The task is to find, among 9 crystals that contain yttrium, a crystal with a minimum direct gap of 0.717 eV within 0.100 eV. We use PBE+rVV10L in VASP and treat the candidates one by one. The geometries rest on PBEsol, with which we relax each crystal before the calculations reported here. We know the mean atomic mass of all candidates in advance, as the table below shows.

| candidate | mean atomic mass (u) |
|---|---|
| YIn2N3 (Immm) | 60.1 |
| YNbPb2O6 (Fm-3m) | 69.2 |
| YSc2AlN4 (Cm) | 32.7 |
| Y2TaNbO8 (C2) | 48.3 |
| La2YScO6 (P4/mmm) | 50.8 |
| YNbO4 (Pmn2_1) | 41.0 |
| Y3Si6N11 (P4bm) | 29.5 |
| LaYAl2O6 (I-42m) | 37.8 |
| RbYCdAs2 (Cmc2_1) | 87.3 |

The choice of the next candidate follows a trend seen in earlier results for crystals that contain yttrium: a higher mean atomic mass mostly comes with a smaller minimum direct gap. We begin with YNbO4, which gives 2.793 eV. This result is too high, so we turn to a crystal with a higher mean atomic mass: YIn2N3, whose mean atomic mass is 60.1 u. It gives 0.682 eV. This is the crystal the search looks for, and the search ends after two runs.